Calculations with rSCAN in GPAW, one candidate at a time, are used to find which of 8 crystals that contain arsenic has an effective electron mass of 0.32 mₑ, within 0.01 mₑ. These calculations start from structures that had already been relaxed with r2SCAN.

We start from known values. The minimum direct gap of each candidate has been calculated before, and the table shows the results.

| candidate | minimum direct gap (eV) |
|---|---|
| Al2Ga6AsP7 (P3m1) | 1.7 |
| KSnAs (P6_3mc) | 0.7 |
| Ag3AsO3 (R3c) | 2.4 |
| In5As3P2 (Imm2) | 0.3 |
| AlGaIn2As4 (P-42m) | 0.7 |
| Al6As5P (Pm) | 1.8 |
| Ga5As3P2 (Imm2) | 1.4 |
| Al2BAsP2 (I-4m2) | 1.1 |

We can be guided by a trend seen before in crystals that contain arsenic: those with a larger minimum direct gap mostly have a larger effective electron mass.

Our first choice is Al2Ga6AsP7, which gives 0.30 mₑ.

Too low. We therefore choose Al6As5P, whose minimum direct gap is larger (1.8 eV), and find 0.31 mₑ.

This crystal meets the requirement, and we stop here after two runs.